This entry records the search for the thickness of a film with (111) faces at which the mean nearest-neighbour distance of Rh (fcc) reaches 2.6171 Å, within 0.0030 Å. Each run is a PET-OMAD-S calculation performed in UPET 0.3.1. Calculations are available only at the following settings: 4.4, 6.5, 8.7 and 10.9 Å.

At 4.4 Å, the initial calculation yields 2.5658 Å. At the extreme setting used first, the value was too low. This leaves only the settings on one side to be tried. The run at 6.5 Å gives 2.6150 Å. With this result inside the tolerance, the search is complete after two runs.